### Searching crystals that contain niobium for a target density of states near the Fermi level

Which of 12 crystals that contain niobium has a density of states near the Fermi level of 0.27 states/eV per atom, within 0.03 states/eV per atom? We calculate the density of states near the Fermi level for one candidate at a time, with PBE in GPAW.

Earlier calculations supply one number per candidate: its mean nearest-neighbour distance. The table gives these numbers.

| candidate | structure | mean nearest-neighbour distance (Å) |
|---|---|---|
| Nb4ZnPbC2 | P-6m2 | 2.385 |
| NbAl2 | P6/mmm | 2.667 |
| TaNb2VC2 | Cm | 2.124 |
| NbCo3 | P6_3/mmc | 2.487 |
| Sr2TiNbO6 | I4/m | 2.140 |
| NbVCN | R3m | 2.118 |
| Ta3NbN4 | Pmm2 | 2.232 |
| Sr2NbBiO6 | P4/mmm | 2.239 |
| Sr2NbFeO6 | P4/mmm | 2.116 |
| Nb2C | P-3m1 | 2.194 |
| NbBiTe2 | P-3m1 | 2.995 |
| TaNbC | P3m1 | 2.196 |

The choice follows a trend seen in earlier results for crystals that contain niobium. In these crystals, the density of states near the Fermi level mostly rises with the mean nearest-neighbour distance. A larger mean nearest-neighbour distance usually means a higher density of states near the Fermi level.

We start with NbCo3. The result is 0.97 states/eV per atom.

Too high. Sr2NbFeO6 has a smaller mean nearest-neighbour distance, namely 2.116 Å, so it comes next. It gives 0.27 states/eV per atom.

That matches the target of 0.27 states/eV per atom. The search ends here, after two runs.